### Selecting a crystal from crystals that contain niobium by its minimum direct gap

A minimum direct gap of 4.570 eV, within 0.030 eV, is the target. The 9 candidates are crystals that contain niobium, and each is calculated individually with PBE0@PBE in GPAW. The crystal structures had been relaxed with LDA before these calculations. For all candidates, the mean atomic mass is known in advance. It is listed in the following table.

| candidate | mean atomic mass (u) |
|---|---|
| YNbO4 (P-4m2) | 41.0 |
| Li2TaNbO6 (P4/mmm) | 38.4 |
| LiNbO3 (R3c) | 29.6 |
| LaNbO4 (P-4m2) | 49.3 |
| NaNbO3 (R3c) | 32.8 |
| Rb2TaNbO6 (P4/mmm) | 54.1 |
| Li2TaNbN4 (C2/m) | 43.0 |
| K2TaNbO6 (P4/mmm) | 44.8 |
| NaNbO3 (Pna2_1) | 32.8 |

Among crystals that contain niobium, a higher mean atomic mass mostly goes with a smaller minimum direct gap, as earlier results show. The search uses this to choose the next candidate. Rb2TaNbO6 is calculated first. The result is 4.517 eV. Since the result is too low, K2TaNbO6 is chosen next for its lower mean atomic mass of 44.8 u. It yields 4.585 eV. With this result, the target of 4.570 eV is met within the tolerance. The crystal sought has thus been found.